### Among crystals of space group P-4m2: a crystal with a target minimum direct gap

Here, 13 crystals of space group P-4m2 are candidates. One of them should have a minimum direct gap of 1.343 eV, within 0.090 eV. The candidates are calculated one by one with LDA, using SIESTA.

For each candidate, mean nearest-neighbour distance has already been calculated. The results are given in the table.

```
candidate  mean nearest-neighbour distance (Å)
Si2GeSn                                   2.46
GeSiC2                                    1.91
HfTiO4                                    1.97
AlInAs2                                   2.50
CdHgS2                                    2.51
AlBN2                                     1.68
TiGeO4                                    1.86
Ga2SbP                                    2.45
KTiCuN2                                   2.15
MgZnTe2                                   2.68
ZrHfSe4                                   2.65
ZrGe3O8                                   1.89
GaAlSb2                                   2.64
```

For crystals of space group P-4m2, earlier results indicate that a larger mean nearest-neighbour distance mostly goes with a smaller minimum direct gap. The candidates are chosen with this in mind. For Ga2SbP, taken first, a minimum direct gap of 0.173 eV is found. This is too low. So a crystal with a smaller mean nearest-neighbour distance is taken next: HfTiO4, with 1.97 Å. It gives 2.414 eV. By a linear estimate, a mean nearest-neighbour distance of about 2.20 Å is needed. The closest remaining candidate is KTiCuN2 (2.15 Å). The result is 1.365 eV. The target of 1.343 eV is met by this crystal. The search stops here.